# Selecting among films that contain iron by their maximum atomic spin moments

Using VASP at the r2SCAN+rVV10 level, I search 11 films that contain iron for a maximum atomic spin moment of 3.044 μB, with a tolerance of 0.030 μB, calculating one candidate at a time. All structures were relaxed with PBEsol prior to the calculations reported here.

From earlier calculations, I have the following values of density of states near the Fermi level for the candidates.

```
candidate       crystal structure                     film  DOS within 0.2 eV of the Fermi level (states/eV per atom)
FeNi(110)                  P4/mmm                    5.2 Å                                                       0.88
Fe4Co(001)                 I4/mmm                   21.1 Å                                                       0.58
FeCoB(110)                   Fmmm                    7.1 Å                                                       0.60
Fe2B(101)                  I4/mcm                    6.4 Å                                                       0.41
FeTe2(010)                      –   9 Å, Te at the surface                                                       0.35
FeW3(110)                   Fm-3m                    8.7 Å                                                       0.85
Fe3NiPd(001)                    –  13 Å, Pd at the surface                                                       0.61
Fe3Te4Se2(010)                  –   9 Å, Se at the surface                                                       0.56
FeRu(001)                   Fd-3m                    5.5 Å                                                       1.17
AlFe3(111)             Cu3Au type                    6.2 Å                                                       0.65
MnFeNi(110)                  I4mm                    6.9 Å                                                       0.74
```

In earlier results for films that contain iron, candidates with a higher density of states near the Fermi level mostly showed a larger maximum atomic spin moment. I choose the next candidate accordingly.

I start with AlFe3(111), whose maximum atomic spin moment comes out as 2.707 μB. The value lies below the target, so I select FeW3(110), with a higher density of states near the Fermi level of 0.85 states/eV per atom. I find 2.611 μB. Contrary to the rule of thumb, FeW3(110) lies further from the target, which shows that the density of states near the Fermi level alone does not decide the outcome. With the result below the target, I move to FeRu(001), whose density of states near the Fermi level of 1.17 states/eV per atom is higher. The calculation gives 3.067 μB. This crystal matches the target of 3.044 μB within the tolerance, so it is the one I was looking for. The search took three runs.